**The ionisation energy of films that contain aluminium: locating a target value**

Calculations with BLYP in SIESTA 5.4.2 are used to search 9 films that contain aluminium for one with an ionisation energy of 4.3 eV, within 0.1 eV. Only one candidate is calculated at a time. Prior to these calculations, each crystal structure was relaxed with PBEsol.

For each candidate, the band gap has been calculated previously. These values are collected in the table.

| candidate | crystal structure | film | band gap (eV) |
|---|---|---|---|
| GaAlAs2(11-20) | R3m | 4.0 Å | 1.835 |
| Y3Al3S2O7(11-20) | – | 8 Å, S at the surface | 3.104 |
| YAlO3(11-20) | – | 8 Å, O at the surface | 4.168 |
| Sc3AlN4(010) | C2/m | 7.7 Å | 0.596 |
| AlGaO3(0001) | R-3 | 17.7 Å | 3.896 |
| Al3As2P(100) | I-4m2 | 7.9 Å | 1.356 |
| Al4C3(11-20) | R-3m | 6.7 Å | 1.533 |
| Y3Al3Se2O7(11-20) | – | 8 Å, Se at the surface | 2.647 |
| ScAlN2(010) | C2/m | 6.0 Å | 1.387 |

The selection is guided by earlier results for films that contain aluminium, in which a larger band gap mostly accompanies a higher ionisation energy.

The first candidate chosen is ScAlN2(010). Its ionisation energy is calculated as 3.4 eV. The value lies below the target. A candidate with a larger band gap is therefore needed, and GaAlAs2(11-20), with 1.835 eV, is calculated, giving 5.1 eV. From a linear estimate based on the last two results, the target should be met at a band gap near 1.624 eV. The closest candidate left is Al4C3(11-20), with 1.533 eV, for which 4.3 eV is obtained. This crystal meets the target within the tolerance, and no further candidates are examined after three runs.